### Locating the strain along [001] under uniaxial stress at which MgSiO3 (C2/c) attains a prescribed volume per atom

The question here is at which strain along [001] under uniaxial stress the volume per atom of MgSiO3 (C2/c) reaches 11.02 Å³, within 0.01 Å³, and calculations with PBE in VASP 6.6.1 are used to answer it. The search is confined to the settings -2, -1, 0, +1 and +2 %, since these are the only ones at which a run can be made.

Starting at 0 %, one obtains 11.14 Å³. It is known that stretching a crystal usually gives it more volume. With the current value too high, this fixes the side on which the search must continue, and the run with -2 % returned 11.02 Å³. This lies within the tolerance, and the search ends here.